Which of the 10 crystals of space group P3m1 that contain sulfur has a degree of spin polarisation near the Fermi level within 3.0 % of 59.8 %? I calculated the candidates in turn with PBE+D3(BJ), using GPAW.

The table below gives the volume per atom of the candidates, taken from earlier calculations.

| candidate | volume per atom (Å³) |
|---|---|
| VSnSe2S2 | 21.06 |
| VSn2Se3S3 | 21.95 |
| VReSe2S2 | 17.43 |
| HfTaVS6 | 18.86 |
| Zr2VSe3S3 | 21.25 |
| PtReSeS3 | 18.10 |
| TiWTeS3 | 19.21 |
| Ti2VSe4S2 | 19.11 |
| TiMoTeS3 | 19.18 |
| ReMoSe3S | 18.85 |

As a guide, earlier results for crystals of space group P3m1 that contain sulfur suggest that a larger volume per atom usually goes with a higher degree of spin polarisation near the Fermi level, and candidates are chosen on that basis.

The first candidate is VSn2Se3S3, with a calculated degree of spin polarisation near the Fermi level of 73.2 %. The value is too high. Moving to a smaller volume per atom, the next candidate was Zr2VSe3S3, with 21.25 Å³, and it gave 59.4 %. This is the crystal in question, and the search ends after two runs.